**Selection from crystals of space group P6/mmm that contain carbon by lattice parameter a**

The search covers 8 crystals of space group P6/mmm that contain carbon, with the aim of finding a lattice parameter a of 5.17 Å (tolerance 0.04 Å). Candidates were calculated one after another with r2SCAN+rVV10 in the unnamed code.

Known values of the mean atomic mass for the candidates are as follows.

```
candidate,mean atomic mass (u)
AgC6,25.7
ZnC6,19.6
ScZn3C2,44.2
NiC6,18.7
YZn3C2,51.5
LaZn3C2,59.8
CuC6,19.4
PdC6,25.5
```

Within crystals of space group P6/mmm that contain carbon, earlier results link a higher mean atomic mass to a larger lattice parameter a in most cases. The candidates were chosen on this basis.

Starting with LaZn3C2, the lattice parameter a comes out as 5.37 Å. The result is too high. The next candidate, YZn3C2, has a lower mean atomic mass (51.5 u) and gives 5.18 Å. With this result within the tolerance, the search is complete. It required two runs.